The question addressed here is at which pressure the minimum direct gap of Zr2HfSiO8 (I-4) comes to 6.419 eV, allowing a deviation of 0.010 eV. Calculations with HSE06@PBE, run in GPAW 26.7.0, are used to answer it. The geometries come from an earlier relaxation with PBE and were kept as they were for the present calculations. Runs can be carried out at 0, 5, 10, 15 and 20 GPa and at no other settings.

The initial run is made at 0 GPa and gives 6.210 eV. The search began at one end of the settings, where the result turned out too low. Only one direction was left open after that, and the following run, at 5 GPa, gave 6.290 eV. Drawing a straight line through the two most recent results puts the target at about 13.1 GPa. The closest setting that can be used is 15 GPa, which gives 6.426 eV. This is within the tolerance of the target, so the search ended here after three runs.